Searching crystals that contain lanthanum for a wanted density

Which of these 8 crystals that contain lanthanum has a density of 8.22 g/cm³, within 0.10 g/cm³? We calculate the density for one candidate at a time, using PBE in the unnamed plane-wave code. We already have the mean atomic mass for all candidates, as listed here:

```json
[
  {"candidate": "LaMnO3", "structure": "R-3c", "mean atomic mass (u)": 48},
  {"candidate": "LaAl7Au3", "structure": "R-3c", "mean atomic mass (u)": 84},
  {"candidate": "CaLaAgTeO6", "structure": "F-43m", "mean atomic mass (u)": 51},
  {"candidate": "LaYGa2O6", "structure": "R32", "mean atomic mass (u)": 46},
  {"candidate": "LaInAu", "structure": "P-62m", "mean atomic mass (u)": 150},
  {"candidate": "LaPd2As2", "structure": "P4/mmm", "mean atomic mass (u)": 100},
  {"candidate": "NaLaZr2O6", "structure": "P4/mmm", "mean atomic mass (u)": 44},
  {"candidate": "LaHf2CuO6", "structure": "P4/mmm", "mean atomic mass (u)": 66}
]
```

Earlier results tell us something useful about crystals that contain lanthanum: when the mean atomic mass is higher, the density is mostly higher as well. This guides which candidate we pick.

We start with NaLaZr2O6. Its density comes out as 5.17 g/cm³. To bring the value up, we go to a crystal with a higher mean atomic mass: LaPd2As2, at 100 u. This gives 8.26 g/cm³. That is the crystal we wanted. The search ends here.